### Finding the biaxial strain in the (001) plane that gives W2TeO9 (P4/mmm) a chosen density

Which biaxial strain in the (001) plane yields a density of 6.710 g/cm³ (within 0.030 g/cm³) for W2TeO9 (P4/mmm)? We answer with PBEsol calculations in Quantum ESPRESSO 7.5. Runs are possible at -2, -1, 0, +1 and +2 %, and at no other setting.

A first run at +1 % returns 6.349 g/cm³. The current result is too low. We use the fact that stretching a crystal usually lowers its density and choose -1 % as the next setting. This run gives 6.601 g/cm³. A linear estimate puts the target at about -1.9 %. The closest available setting is -2 %, which yields 6.730 g/cm³. The result meets the target 6.710 g/cm³ within the tolerance, and we stop here after three runs.